Which of 12 indium-doped crystals has a change in volume per atom of 0.891 %, within 0.100 %? The candidates were calculated one at a time with PBEsol in VASP to answer this. The table below lists the distance to the site's neighbours of each candidate, as known from earlier calculations.

\begin{tabular}{lrrr}
\hline
candidate & crystal structure & defect & mean distance to neighbours (Å) \\
\hline
CdAs2 & I4\_122 & In-doped, cell of 24 atoms & 2.75 \\
Si5GeSnC5 & P3m1 & In-doped, cell of 36 atoms & 2.22 \\
Lu2CdS4 & spinel & In-doped, cell of 28 atoms & 2.63 \\
NbMoN2 & P-3m1 & In-doped, cell of 32 atoms & 2.32 \\
LaAl3Au & I4mm & In-doped, cell of 25 atoms & 2.72 \\
AlGaAsP & R3m & In-doped, cell of 28 atoms & 2.56 \\
Cd3TeSeS & P3m1 & In-doped, cell of 36 atoms & 2.70 \\
Y3TlC & Pm-3m & In-doped, cell of 40 atoms & 3.44 \\
MgBi & WC type & In-doped, +1\% biaxial strain in the (0001) plane, cell of 36 atoms & 3.06 \\
MgSe & zinc blende & In-doped, cell of 54 atoms & 2.73 \\
ZnHgSeS & Pmm2 & In-doped, cell of 32 atoms & 2.56 \\
NbSiC2 & R3m & In-doped, cell of 28 atoms & 2.23 \\
\hline
\end{tabular}

The choice of candidates was guided by a trend seen earlier for indium-doped crystals: where the distance to the site's neighbours is larger, the change in volume per atom is mostly smaller.

Starting with In-doped ZnHgSeS, the calculation yields 1.127 %. The value is too high, which points to a crystal with a larger distance to the site's neighbours, and In-doped Cd3TeSeS, whose distance to the site's neighbours is 2.70 Å, yields 0.912 %. That matches 0.891 % within the tolerance, so this crystal is the one being looked for.